# Selecting from crystals of three elements by their transverse speeds of sound

Calculations with PBE, carried out in VASP 6.6.1 for one candidate after another, are used to find which of 12 crystals of three elements has a transverse speed of sound of 2.6 km/s within 0.1 km/s.

Earlier calculations give the mean nearest-neighbour distance of each candidate, as listed in the following table.

```
candidate          mean nearest-neighbour distance (Å)
Mg2PBr (P3m1)                                    2.585
Cs2PbCl6 (Fm-3m)                                 2.853
In2BAs3 (P3m1)                                   2.389
CdHg4S5 (I-4m2)                                  2.590
ScTlTe2 (R-3m)                                   3.089
TaAgS3 (R3c)                                     2.364
Cd2TeSe (P-4m2)                                  2.746
TaAlRu2 (P4/mmm)                                 2.671
LiTaRu2 (Heusler)                                2.647
ZrSO (P2_13)                                     2.261
LiNbO3 (R3c)                                     1.924
AlNiCu (P3m1)                                    2.490
```

In the search that follows, one guide is the trend seen earlier for crystals of three elements: where the mean nearest-neighbour distance is larger, the transverse speed of sound is mostly lower.

The search starts with Cs2PbCl6. Its transverse speed of sound is 1.1 km/s. The result lies below the target. The next candidate therefore has a smaller mean nearest-neighbour distance, namely ZrSO at 2.261 Å, and gives 3.3 km/s. A linear estimate from the two latest results places the target near a mean nearest-neighbour distance of 2.449 Å. Among the remaining candidates, AlNiCu (2.490 Å) is closest, and its result is 2.8 km/s. A straight line through the last two results puts the target at a mean nearest-neighbour distance of about 2.582 Å. Of the crystals left, Mg2PBr comes nearest, at 2.585 Å, and gives 2.6 km/s. This crystal is the one sought, and the search ends after four runs.